Using VASP 6.6.1 with PBEsol, we looked for the biaxial strain in the (110) plane at which HfN (zinc blende) attains a volume per atom of 14.68 Å³, accepting results within 0.02 Å³. Runs are available at -1, 0, +1 and +2 % and at no other settings.

The first run, at 0 %, gives 14.35 Å³.

The value so far is too low. Since stretching a crystal usually gives it more volume, the next run moved to +1 %, which gave 14.52 Å³.

The linear estimate based on the last two runs is about +1.9 %. Running at +2 %, the nearest setting on offer, gives 14.69 Å³.

This is close enough to 14.68 Å³ to satisfy the tolerance, and the search stops at this point.